The aim is to find the biaxial strain in the (0001) plane at which InP (wurtzite) has a strain normal to the plane of -1.23 %, within 0.10 %. The runs use PET-OMAD-S+D3(BJ) in UPET 0.3.1. The possible settings are -2, -1, +1 and +2 %. Values between them were not calculated.

The search starts at +1 %. This gives -0.63 %. The last result was too high. In general, a crystal that is stretched in a plane usually gets thinner across it. This led to +2 % as the next setting, with a result of -1.23 %. The result lies within the tolerance. No further runs were needed.